At which strain along [110] under uniaxial stress does the transverse strain of KBH4 (F-43m) reach -0.26 %, within 0.05 %? We answer this with r2SCAN calculations in VASP. Only a fixed set of settings can be used. These are -2, -1, +1 and +2 %.

At -1 %, the first run gives 0.26 %. From physics we know that a crystal that is stretched in one direction usually shrinks across it. The current value is too high, so we move to +2 %. The result is -0.52 %. The linear estimate from the last two runs is about +1.0 %. The closest setting we can use is +1 %. There the result is -0.26 %. That is within the tolerance, so the search stops here.